For AlInO3 (P6_3/mmc), the pressure is sought at which the mean nearest-neighbour distance equals 1.949 Å to within 0.002 Å. The runs use PBE in VASP. Calculations can be done at 0, 3, 6 and 9 GPa and at no other setting.

Starting at 0 GPa, the result is 1.958 Å. It is known that pressure usually brings the atoms closer together. With the current value too high, the search continues at 3 GPa, which yields 1.948 Å. The result lies close enough to 1.949 Å, so the search stops after two runs.